**The change in volume per atom of point defects in crystals that contain cadmium: a screening study**

Among 8 point defects in crystals that contain cadmium, a crystal with a change in volume per atom of -0.65 %, within 0.10 %, is sought. Each candidate is calculated in turn with HSE06 using the unnamed code.

Previously calculated values of distance to the site's neighbours are as follows.

```
candidate,crystal structure,defect,mean distance to neighbours (Å)
Cd5S4O,I-4m2,"Te-doped, cell of 30 atoms",2.7617
GaCd2AgTe4,I-42m,"Zn-doped, cell of 32 atoms",2.6567
BeCdGe2P4,I-4,"Hg-doped, cell of 40 atoms",2.4958
CdCN2,R-3m,"Al-doped, cell of 32 atoms",2.0448
Cd2Sn2Sb3P,C2,25% Bi,2.9941
GaCdSbSe,R3m,"Te-doped, cell of 52 atoms",2.7954
In2CdO4,spinel,"Ga-doped, cell of 56 atoms",2.0341
CdAg2GeTe2Se2,C2,"Pb-doped, cell of 32 atoms",3.0096
```

Among point defects in crystals that contain cadmium, those with a larger distance to the site's neighbours have mostly had a larger change in volume per atom in earlier results, and the search uses this as a guide.

First, Pb-doped CdAg2GeTe2Se2 is calculated. Its change in volume per atom is 2.45 %.

Since the value exceeds the target, a crystal with a smaller distance to the site's neighbours is chosen next. This is Hg-doped BeCdGe2P4, at 2.4958 Å, which gives -0.10 %.

The value lies above the target, so Al-doped CdCN2, whose distance to the site's neighbours is smaller at 2.0448 Å, is calculated next. It gives -2.87 %.

Outcome of the screening: no match. Expected range of distance to the site's neighbours, from the results and the search rule: 2.0448 Å to 2.4958 Å. Untried candidates in that range: none. Closest computed value: -0.10 %, for Hg-doped BeCdGe2P4.